I want to find the biaxial strain in the (0001) plane at which MgCdSn2O6 (R3) has a band gap of 3.08 eV, within 0.02 eV. For this, I run HSE06@PBE calculations in GPAW. I took the crystal structures from a previous relaxation with PBEsol. The protocol allows runs at -2, -1, 0, +1 and +2 % and at no other settings.

The first run, at 0 %, gives 3.33 eV. The value is above the target, and one run does not show the direction. A second run at -1 % gives 3.44 eV. From a straight line through the last two results, I expect the target near +2.3 %. At +2 %, the nearest setting I can use, the result is 3.07 eV. With this the target is met, and I close the search after three runs.